## Target longitudinal speed of sound within crystals of space group Amm2 that contain silicon

Using PBEsol in the unnamed plane-wave code, candidates from 12 crystals of space group Amm2 that contain silicon are calculated in turn to find a longitudinal speed of sound of 7.729 km/s, within 0.100 km/s.

The candidates, with volume per atom as known from earlier calculations:

```
candidate	volume per atom (Å³)
Ti3Nb3Si4	15.190
Mo2Si3Ge	13.652
TaWSi2Ge2	14.607
Pd5PtSi3	13.982
La2AlSi	26.333
WMoSi2Ge2	14.083
La2InSi	28.169
TiNbSi4	14.271
SrZrSi2	21.887
ZrHfTi2Si8	15.011
Ta2Si3Ge	14.767
Mo2SiGe3	14.437
```

For crystals of space group Amm2 that contain silicon, earlier calculations found a lower longitudinal speed of sound mostly where the volume per atom is larger. The next candidate is picked on that basis.

Ti3Nb3Si4 is calculated first and gives 7.538 km/s. Since the value is too low, Mo2SiGe3 is tried next for its smaller volume per atom of 14.437 Å³. It gives 6.893 km/s. Contrary to the rule of thumb, Mo2SiGe3 moved away from the target, so the volume per atom is not all that matters. The search continues. To raise the result, the next crystal has a smaller volume per atom: Mo2Si3Ge, at 13.652 Å³. Its calculation gives 7.968 km/s. Since the value is too high, TiNbSi4 is tried next for its larger volume per atom of 14.271 Å³. It gives 7.690 km/s. Close enough to 7.729 km/s, so this crystal is the one looked for.